Dependence of the electron affinity of Si2Ge (C2/c) on thickness of a hydrogen-capped film with (001) faces

The question is which thickness of a hydrogen-capped film with (001) faces brings the electron affinity of Si2Ge (C2/c) to 3.59 eV, within 0.01 eV. It is answered by PBE calculations carried out with VASP. Runs are available at 6.5, 9.7, 12.9 and 16.2 Å and at no intermediate or further settings.

The run at 12.9 Å is the first and gives 3.76 eV. The result is too high. A second run at 6.5 Å is needed to see the direction of the change and gives 3.59 eV. Since this is close enough to 3.59 eV, the search is complete.